Looking among crystals that contain tellurium for one with the wanted minimum direct gap

Among 9 crystals that contain tellurium, I looked for one with a minimum direct gap of 0.67 eV to within 0.05 eV. The calculations were done with PBE+D3 in CP2K 2026.2, one candidate at a time. Here are the candidates with their mean atomic masses, which are known in advance:

```
candidate           mean atomic mass (u)
SnTe2 (I-42d)                      124.6
MgZnTe2 (P-4m2)                     86.2
MgZnTe2 (Cm)                        86.2
HgTe (P3_221)                      164.1
Ca4Te3Se (P-4m2)                    77.8
CdPbTe2 (P3m1)                     143.7
GaAgTe2 (I-42d)                    108.2
ZnCdTeSe (P3m1)                     96.1
Zn2HgTe2Se (I-4m2)                 110.9
```

What helps here is that, for crystals that contain tellurium, earlier results show a higher mean atomic mass mostly going with a smaller minimum direct gap. I picked candidates on that basis. The first calculation, for MgZnTe2 (P-4m2), gave 1.50 eV. The value is too high, so the next choice was SnTe2, whose mean atomic mass is higher at 124.6 u. It came out at 0.56 eV. The linear estimate from the last two results is a mean atomic mass of about 120.1 u. The remaining candidate nearest to that is Zn2HgTe2Se, at 110.9 u, and it gave 0.15 eV. The result for Zn2HgTe2Se did not follow the rule of thumb and moved away from the target. The mean atomic mass is clearly not the only thing that matters, so I kept going. Since the result is below the target, I moved to a lower mean atomic mass and took ZnCdTeSe (96.1 u), which gave 0.68 eV. That matches the target of 0.67 eV within the tolerance, so this is the crystal I was looking for. It took four runs to find it.